### Selecting from crystals with the Heusler structure by longitudinal speed of sound

Which of 13 crystals with the Heusler structure has a longitudinal speed of sound of 5.02 km/s, within 0.09 km/s? We calculate the longitudinal speed of sound candidate by candidate with SevenNet-l3i5 in SevenNet 0.13.0.

For each candidate, the volume per atom is known from earlier calculations. The table lists these values.

| candidate | volume per atom (Å³) |
|---|---|
| CrAlFe2 | 11.39 |
| MgScCu2 | 16.06 |
| FeRu2Bi | 16.00 |
| YInCu2 | 18.36 |
| Ni2WSn | 14.19 |
| ScTaFe2 | 14.56 |
| TaAgRu2 | 15.95 |
| AlRu2Mo | 14.33 |
| ZrAlCu2 | 15.22 |
| Ru2SiGe | 13.31 |
| AlFe2Mo | 12.54 |
| FeRu2Pb | 15.51 |
| TaAlFe2 | 12.88 |

Among crystals with the Heusler structure, a larger volume per atom has mostly gone together with a lower longitudinal speed of sound in earlier results, and the search makes use of this.

Candidate one is TaAlFe2, which yields 5.89 km/s. Too high. Next comes ScTaFe2, with a larger volume per atom of 14.56 Å³. We obtain 4.99 km/s. The value meets the target of 5.02 km/s within the tolerance, so this crystal is the one we want.